### Search for the biaxial strain in the (100) plane that sets the density of HfO2 (P4_2/nmc)

At what biaxial strain in the (100) plane does the density of HfO2 (P4_2/nmc) reach 10.510 g/cm³, within 0.030 g/cm³? Calculations with PBEsol in CP2K are used to answer this. Calculations are available only at -2.4, -1.2, 0, +1.2 and +2.4 %.

A first calculation at +1.2 % gives 10.672 g/cm³. It is known that stretching a crystal usually lowers its density. With the value so far too high, the search moves to +2.4 %, which yields 10.511 g/cm³. With this result inside the tolerance, the search is complete after two runs.